Finding the pressure that gives Tl4Pt (Im-3m) a chosen density of states near the Fermi level

For Tl4Pt (Im-3m) I look for the pressure at which the density of states near the Fermi level comes to 0.59 states/eV per atom, within 0.01 states/eV per atom, using r2SCAN calculations in VASP. For this question I work with the settings 0, 1, 2, 3 and 4 GPa only, because those are the ones at which a run can be done.

At 0 GPa I obtain 0.64 states/eV per atom. My first run used a setting at one end of the range, and the value came out too high. That leaves settings on one side only, so I try 2 GPa next, which gives 0.59 states/eV per atom. That is within the tolerance, so I stop here.